# Finding a wanted band gap among crystals that contain gallium

I have 14 crystals that contain gallium to choose from and want one with a band gap of 2.97 eV, within 0.20 eV. The band gap is calculated with r2SCAN0 in VASP, candidate by candidate. For the structures themselves I relied on a prior relaxation with r2SCAN.

I do not need to calculate the mean atomic mass. It is known for all candidates and listed here.

| candidate | structure | mean atomic mass (u) |
|---|---|---|
| Ga2CuAgTe3Se | Pc | 96.58 |
| Ga6Sb2AsP3 | P3m1 | 69.14 |
| GaN | wurtzite | 41.87 |
| GaIn5As2P4 | P1 | 76.46 |
| Ga5InSb6 | P3m1 | 99.50 |
| V2GaInO8 | P2 | 34.53 |
| AlGaBN3 | P3m1 | 24.92 |
| Cs3RbGa4S8 | C2 | 63.72 |
| Ga5InAs6 | P3m1 | 76.08 |
| Ga5Sb2As2P | R3m | 77.30 |
| Ga5InN6 | P3m1 | 45.62 |
| Al2GaIn5Te8 | C2 | 107.41 |
| Ga5InP6 | P3m1 | 54.11 |
| CsRbGa2S4 | C2 | 60.76 |

I choose the next candidate using a trend from earlier results: in crystals that contain gallium, a higher mean atomic mass mostly comes with a smaller band gap.

My first calculation is for V2GaInO8, and it gives 3.95 eV. The result lies above the target. Next I take Ga5InN6, with a higher mean atomic mass of 45.62 u, and obtain 2.80 eV. That matches the target of 2.97 eV, and I stop after two runs.